Which of 10 crystals of space group P4/mmm has a linear thermal expansion coefficient at 300 K of 9.4 ×10⁻⁶/K, within 0.7 ×10⁻⁶/K? Candidates are calculated one by one with PBEsol in Quantum ESPRESSO.

Candidates and their bulk modulus, from earlier calculations:

| candidate | bulk modulus (GPa) |
|---|---|
| Sc2SbP | 84.67 |
| VPt | 272.13 |
| HfTiC2 | 254.39 |
| ZrTiN2 | 276.96 |
| Y2SbP | 75.96 |
| TiGaN2 | 241.20 |
| La2SbP | 65.55 |
| K2NiCl4 | 14.85 |
| TiNbC2 | 296.39 |
| Li4SeS | 38.39 |

The choice rests on earlier results for crystals of space group P4/mmm. There, the linear thermal expansion coefficient at 300 K is mostly smaller where the bulk modulus is higher. The first candidate is La2SbP. Its linear thermal expansion coefficient at 300 K comes out as 11.4 ×10⁻⁶/K. Above target, so Sc2SbP is chosen for its higher bulk modulus of 84.67 GPa. It yields 12.8 ×10⁻⁶/K. The rule of thumb fails for Sc2SbP, whose result drifted from the target. More than bulk modulus is at work. To bring the value down, the next candidate has a higher bulk modulus: TiGaN2 (241.20 GPa). It returns 9.7 ×10⁻⁶/K. Done in three runs: this crystal is the one that was looked for.